Using VASP 6.6.1 with PBEsol, runs at several settings were made to find the biaxial strain in the (001) plane at which the density of Ge2SiN4 (Cc) is 4.906 g/cm³, within 0.020 g/cm³. Only the settings -2.4, -1.2, 0, +1.2 and +2.4 % were available for the runs.

The first run, at -1.2 %, gives 5.169 g/cm³. It is known that stretching a crystal usually lowers its density. As the current value was too high, this pointed towards 0 %, and that run returned 5.083 g/cm³.

Drawing a straight line through the last two results, the target would be reached at about +2.5 %. The closest setting available is +2.4 %, and it gives 4.920 g/cm³. This is close enough to the target of 4.906 g/cm³, so the search ended after three runs.